**Selection of a crystal with a prescribed formation energy from crystals that contain titanium**

The aim is to identify, among 12 crystals that contain titanium, a crystal whose formation energy is −0.383 eV/atom to within 0.070 eV/atom. Candidates are calculated one after another with PBE using CP2K.

The volume per atom of each candidate is known from earlier calculations and is listed below.

```
candidate   structure  volume per atom (Å³)
TiNbC2           R-3m                  10.7
Zr2TiNbSi4       Pmmm                  16.7
TiAlCu           P3m1                  15.0
TiAl2Ru         F-43m                  14.6
Ti4Ru2C3N3         Pm                  10.1
TiNb             Pmmn                  17.9
ZrHf2TiO8        C222                  13.6
Ti3VAl6Ni2       P2/m                  14.6
Ti2Si3Ge         Amm2                  14.9
HfTiSi2          Pmmm                  16.1
ZrHfTi2N4        C2/m                  10.8
Ti5Al2C3         R-3m                  13.3
```

For crystals that contain titanium, earlier results indicate that volume per atom and formation energy mostly rise together. Candidates with a larger volume per atom are therefore expected to have a higher formation energy.

The search starts with TiNbC2, which gives −0.775 eV/atom. Too low, so the search moves to a larger volume per atom. ZrHfTi2N4, with 10.8 Å³, gives −1.813 eV/atom. Against the guiding tendency, the value for ZrHfTi2N4 is further from the target. The search continues, taking this into account, since the volume per atom is not decisive on its own. Since the result is below target, TiAl2Ru is chosen for its larger volume per atom of 14.6 Å³. It gives −0.555 eV/atom. A linear estimate from the last two results places the target near a volume per atom of 15.1 Å³. The closest remaining candidate is TiAlCu, at 15.0 Å³, which yields −0.078 eV/atom. The value is above the target. Next comes a crystal with a smaller volume per atom: Ti2Si3Ge, at 14.9 Å³. Its result is −0.326 eV/atom. The search therefore ends with this crystal, having required five runs in total.